### The electronic permittivity of crystals that contain silicon: a screening

This search goes through 9 crystals that contain silicon to find an electronic permittivity of 4.359, within 0.070. We calculate the electronic permittivity with LDA in VASP 6.6.1 for one crystal at a time. r2SCAN provides the relaxed crystal structures that these calculations start from.

We know the band gap of each candidate from earlier calculations, and the table shows these values.

| candidate | structure | band gap (eV) |
|---|---|---|
| SiO2 | P3_221 | 5.7 |
| HfZn2SiO6 | R3 | 3.4 |
| Ca2SiGeO6 | Fm-3m | 2.1 |
| Zr2SiGeO8 | I-4m2 | 4.6 |
| Si2SnO6 | C2 | 3.3 |
| Sr2HfSiO6 | Fm-3m | 4.2 |
| MgCdSi2P4 | I-4 | 1.4 |
| Th2SiGeO8 | I-4m2 | 4.3 |
| ThSiO4 | I4_1/amd | 4.9 |

Among crystals that contain silicon, a larger band gap mostly goes with a lower electronic permittivity, as earlier results show. The search uses this to choose its candidates.

1. A first calculation for MgCdSi2P4 yields 10.009.
2. This is too high, so the next candidate has a larger band gap: ThSiO4, with 4.9 eV. It gives 3.747.
3. From a straight line through the last two results, the target corresponds to a band gap of about 4.6 eV. Of the crystals left, Zr2SiGeO8 (4.6 eV) fits best and returns 4.325.

This value meets the target of 4.359, so the search has found its crystal.